Among 10 crystals of space group P3m1, I looked for one with a mean nearest-neighbour distance of 2.3405 Å to within 0.0300 Å. The calculations were done with PBE in GPAW, one candidate at a time. The table below gives the known mean atomic mass of each candidate.

```
candidate     mean atomic mass (u)
Pt2Ir2SiGe                  145.89
Ag3Au7Sn2Bi3                171.12
La2LuYO6                     63.77
VSi2C3                       23.86
SiGePb2C4                    70.39
GaB2Sb3                      76.10
K2Ge2CS                      44.59
CdAg2Au                     131.28
Ga2BiAs                     105.84
GeSnPb4C2                   130.52
```

Among crystals of space group P3m1, a higher mean atomic mass has mostly gone with a larger mean nearest-neighbour distance in earlier results. That helped decide which candidate to try.

The first candidate was SiGePb2C4, with a mean nearest-neighbour distance of 2.0294 Å. Too low, so the search moved to a higher mean atomic mass. The next candidate, Ga2BiAs with 105.84 u, gave 2.5820 Å. A linear estimate from the last two results points to a mean atomic mass of about 90.35 u. I took GaB2Sb3, the nearest of those left with 76.10 u, and got 2.3445 Å. Since that is close enough to 2.3405 Å, this crystal is the one the search was meant to find, and the search ends after three runs.